Pressure and the minimum direct gap of WSiO5 (I4mm): locating a target value

Exercise: at which pressure does the minimum direct gap of WSiO5 (I4mm) reach 1.715 eV, within 0.005 eV? We answer this with calculations using vdW-DF2 in SIESTA. Only the following settings can be computed: 0, 1.5, 3 and 6 GPa.

At 0 GPa, the first calculation gives 1.666 eV. Step 2. The value from the first run is too low. That run used an end setting, so all remaining settings lie on one side of it. We take 1.5 GPa next. The result is 1.690 eV. A straight line through the last two runs reaches the target at about 3.1 GPa. The nearest setting available is 3 GPa. It gives 1.716 eV. The result lies within the tolerance. We are done after three runs.

The next table sums up every run described above. The order is the order of the runs.

| pressure (GPa) | minimum direct gap (eV) |
|---|---|
| 0 | 1.666 |
| 1.5 | 1.690 |
| 3 | 1.716 |